In this part I wanted to find out which of 9 crystals of space group R3m has a band gap of 0.874 eV, within 0.050 eV. I calculated the band gap for one candidate at a time with PBEsol+D3 in PySCF. The atomic positions and cell shapes come from a relaxation that I had done before with PBEsol.

Since the mean atomic mass was already available for all candidates, I collected it in this table.

\begin{tabular}{lr}
\hline
candidate & mean atomic mass (u) \\
\hline
K4ZnAsP & 46.81 \\
HgCdSe2 & 117.74 \\
AlBBiAs & 80.42 \\
BiSb & 165.37 \\
B12SbP & 20.18 \\
In2AsP & 83.88 \\
AlBSbAs & 58.62 \\
HgCdTe2 & 142.05 \\
Zn2SeS & 60.45 \\
\hline
\end{tabular}

I chose the next candidate based on earlier results for crystals of space group R3m, where a higher mean atomic mass usually comes with a smaller band gap. For HgCdTe2, the first candidate, I got a band gap of 0.000 eV. To bring the result up, I went to In2AsP, which has a lower mean atomic mass (83.88 u). Its result was 0.000 eV. This was too low, so I chose a crystal with a lower mean atomic mass next: K4ZnAsP, whose mean atomic mass is 46.81 u. It gave 0.876 eV. This crystal matches the target of 0.874 eV within the tolerance, which ended my search.